The question is which of 11 films with (110) faces has an electron affinity of 3.058 eV, within 0.100 eV. I calculated the electron affinity one candidate at a time with PBEsol in GPAW. I took the crystal structures from an earlier relaxation with r2SCAN and did not relax them again. Here is the band gap for each candidate, taken from earlier calculations:

```
candidate,crystal structure,film,band gap (eV)
TiRhAs(110),half-Heusler,4.1 Å,0.28
LiCl(110),rock salt,8.9 Å,5.08
NaI(110),rock salt,11.3 Å,3.09
ZnSnSb2(110),I-42d,4.4 Å,0.56
InSb(110),zinc blende,7.0 Å,0.27
HfSnO4(110),I4_1md,4.8 Å,2.31
BeSiAs2(110),I-42d,3.8 Å,1.35
ZrSeS(110),Imma,10.7 Å,0.55
Pb2SeS(110),P4/mmm,9.0 Å,0.74
MgTe(110),rock salt,16.7 Å,0.35
AlN(110),zinc blende,7.8 Å,2.35
```

For films with (110) faces, earlier results show that those with a larger band gap mostly have a smaller electron affinity, so I used that to guide the choice.

1. For NaI(110), my first candidate, the electron affinity is 2.530 eV.
2. To bring the value up, AlN(110) is chosen for its smaller band gap (2.35 eV). Result: 3.125 eV.

So this crystal is the answer, after two runs.